This section searches for the biaxial strain in the (0001) plane that gives WMoS4 (P-6m2) a minimum direct gap of 1.649 eV, with a tolerance of 0.010 eV. All runs use r2SCAN, as implemented in Quantum ESPRESSO. The crystal structures were relaxed beforehand with PBE+D3(BJ). The available settings are limited to -1, -0.5, 0, +0.5 and +1 %.

The first run, at 0 %, gives 1.706 eV.

The value is above the target. Since a single run gives no direction, a second run follows at +1 %, with 1.587 eV.

From a linear estimate through the last two points, the target lies at about +0.48 %. The run at the nearest available setting, +0.5 %, gives 1.649 eV.

The result lies within the tolerance, so the search stops here.

The complete sequence of runs described above is given in the following table.

| strain (%) | minimum direct gap (eV) |
|---|---|
| 0 | 1.706 |
| 1 | 1.587 |
| 0.5 | 1.649 |